Goal: find the biaxial strain in the (0001) plane that brings the volume per atom of CdCu7O8 (P3m1) to 11.962 Å³, give or take 0.009 Å³. Method: PET-OMat-S, code: UPET 0.3.1. The setup allows runs at -1.5, -1, -0.5 and 0 % and at nothing in between.

Our first setting is 0 %. It gives 12.153 Å³. The value so far is too high. Since stretching a crystal usually gives it more volume, the next setting to try is −0.5 %, which gives 12.091 Å³. The linear estimate from the two latest results is about −1.54 %. At −1.5 %, the nearest available setting, the result is 11.965 Å³. This is within the tolerance, and the search is complete after three runs.